### The strain along [001] under uniaxial stress at which ZrO2 (P4_2/nmc) reaches the transverse strain I was after

At which strain along [001] under uniaxial stress does the transverse strain of ZrO2 (P4_2/nmc) come to -0.14 %, within 0.03 %? I tried to answer this with PBEsol calculations in Quantum ESPRESSO 7.5. The settings available to me were limited to -3, -1.5, +1.5 and +3 %.

My first run, at -1.5 %, gives 0.17 %. So far the value was too high. It is well established that a crystal that is stretched in one direction usually shrinks across it, so the next setting to try was +3 %, and it gave -0.30 %. Fitting a straight line to the last two runs points to about +1.5 %. The nearest setting, +1.5 %, gives -0.15 %. Since this is within the tolerance, there was no need for another run.

The table below lists every run I have just described, in the order in which I carried them out.

\begin{tabular}{lr}
\hline
strain (\%) & transverse strain (\%) \\
\hline
-1.5 & 0.17 \\
3 & -0.30 \\
1.5 & -0.15 \\
\hline
\end{tabular}